Using Quantum ESPRESSO 7.5 with PW91, we calculate the ionisation energy of one candidate at a time until one of the 8 films that contain nitrogen comes within 0.080 eV of 3.978 eV. The crystal structures were relaxed beforehand with a different method, PBE. The table below lists the band gap of each candidate, taken from earlier calculations.

| candidate | crystal structure | film | band gap (eV) |
|---|---|---|---|
| Sc2AlN3(10-10) | P-3m1 | 8.1 Å | 0.78 |
| In2PN(11-20) | P3m1 | 7.8 Å | 0.63 |
| Si3N4(0001) | P6_3/m | 5.9 Å | 2.23 |
| Sc5AlN6(100) | C2/m | 14.2 Å | 0.22 |
| LuN(001) | – | 10 Å, Lu at the surface | 0.36 |
| NbN(110) | I4_1md | 5.1 Å | 0.15 |
| LuScN2(001) | – | 10 Å, Sc at the surface | 0.34 |
| MgSiN2(110) | I-42d | 6.5 Å | 2.33 |

Earlier results for films that contain nitrogen suggest a trend: a larger band gap usually comes with a higher ionisation energy. The choice of candidates follows this trend.

1. For Sc5AlN6(100), our first candidate, the calculation gives 3.196 eV.
2. Too low. We therefore choose Sc2AlN3(10-10), with a larger band gap of 0.78 eV, and obtain 3.951 eV.

This result agrees with 3.978 eV within the tolerance, and the search ends with this crystal after two runs.